Finding a crystal with a given effective hole mass among crystals that contain silicon

This search covers 15 crystals that contain silicon. The target effective hole mass is 0.971 mₑ, with a tolerance of 0.090 mₑ. One candidate at a time is calculated with r2SCAN, using the unnamed code.

The band gap of every candidate is known from earlier calculations. It is shown below.

| candidate | structure | band gap (eV) |
|---|---|---|
| Si3CO8 | C2 | 6.75 |
| Si9Ge2Sn | P31m | 0.50 |
| LaNbSiGeO8 | I-4m2 | 2.83 |
| Li2La2Si3O10 | I4/mmm | 3.23 |
| ZrHfSi2O8 | I-4m2 | 5.33 |
| AlAgSiSe4 | I-4 | 2.32 |
| ZrSi7C8 | Pm | 1.91 |
| HfTiSi2S8 | I-4m2 | 1.07 |
| ScGaSi2O7 | C2 | 4.88 |
| Hf3Si3N8 | P-6 | 2.78 |
| BeAl2SiAs4 | I-42m | 1.51 |
| SiGeO4 | Pmn2_1 | 3.89 |
| Ga4SiSnO10 | Amm2 | 3.04 |
| Si2Ge2Sn | Cm | 0.47 |
| Si3As3N | P6_3/m | 0.52 |

Among crystals that contain silicon, a larger band gap mostly goes with a larger effective hole mass. Earlier results show this. We use it to choose the next candidate.

1. The first candidate is ZrSi7C8. Its effective hole mass comes out at 1.104 mₑ.
2. The value is too high. We therefore choose a crystal with a smaller band gap. That crystal is HfTiSi2S8, with 1.07 eV. It gives 0.976 mₑ.

This is within the tolerance of the target. This crystal is the one we were looking for.